This section determines the pressure at which ScAlBi2O6 (P4/mmm) attains a lattice parameter c of 7.67 Å, within 0.01 Å, using PBE calculations carried out in VASP. Calculations are available at 0, 4, 8 and 16 GPa and at no other settings.

At 0 GPa, the starting point, the result is 7.78 Å. With the current result too high, the next step follows from the fact that pressure usually shortens the lattice parameters. That step is 4 GPa, and its value is 7.73 Å. Drawing a straight line through the two latest points, one expects the target at roughly 8.8 GPa. At 8 GPa, the nearest setting available, the calculation gives 7.67 Å. This lies within the tolerance of the target, and the search ends after three runs.